I wanted to find the pressure at which the lattice parameter a of TaMo5N6 (C2/m) reaches 12.4746 Å, within 0.0030 Å, using PET-OMat-S calculations in UPET. The available settings are limited to 0, 2, 4 and 6 GPa, and I have no runs at any other value.

At 0 GPa, the first result was 12.5253 Å. At this point the result is too high. I know that pressure usually shortens the lattice parameters, so the next setting to try is 2 GPa. It gave 12.5072 Å.

The linear estimate from the two latest runs is 5.6 GPa. Taking the nearest setting, 6 GPa, I obtained 12.4726 Å. The result lies within the tolerance of the target, so no further runs are needed.